## Band gap of WMoO6 (Cmcm) as a function of biaxial strain in the (001) plane

Aim: to find the biaxial strain in the (001) plane at which the band gap of WMoO6 (Cmcm) reaches 0.41 eV, within 0.01 eV. Method: PBEsol calculations in GPAW. Only the settings -4.5, -3, -1.5 and 0 % are available for the calculations.

Run 1, at 0 %, gives 0.29 eV.

Since the result at the extreme setting was already too low, the search continues on the one remaining side with -3 %, which gives 0.37 eV.

A straight line through the last two runs reaches the target at about -4.5 %. The nearest available setting is -4.5 %, which gives 0.41 eV.

That lies within the tolerance, and no further runs are needed.